The aim is to find which of 10 crystals of three elements has a Debye temperature of 562.9 K, within 20.0 K. The Debye temperature is calculated for one candidate at a time with SevenNet-l3i5+D3(BJ) in SevenNet.

The table below lists the volume per atom of every candidate, taken from earlier calculations.

| candidate | structure | volume per atom (Å³) |
|---|---|---|
| ZrGeO4 | I4_1/amd | 12.010 |
| Ba3Ta2O8 | R-3m | 17.754 |
| ZnCdSe2 | P3m1 | 25.691 |
| Si2SnO6 | C2 | 13.905 |
| ScInO3 | Cm | 12.796 |
| Na3SbTe4 | I-43m | 29.381 |
| ScInN2 | Fd-3m | 12.035 |
| HgCdSe2 | P6_3mc | 29.229 |
| HfRhBi | half-Heusler | 21.494 |
| TaNbN2 | Imm2 | 10.721 |

The next candidate was chosen using a trend from earlier results for crystals of three elements: a larger volume per atom mostly goes with a lower Debye temperature. ZnCdSe2 is calculated first, with a result of 182.8 K. Because this is too low, we move to a smaller volume per atom and calculate TaNbN2, whose volume per atom is 10.721 Å³. This gives 557.2 K. The result matches the target of 562.9 K within the tolerance, so this crystal is the one sought.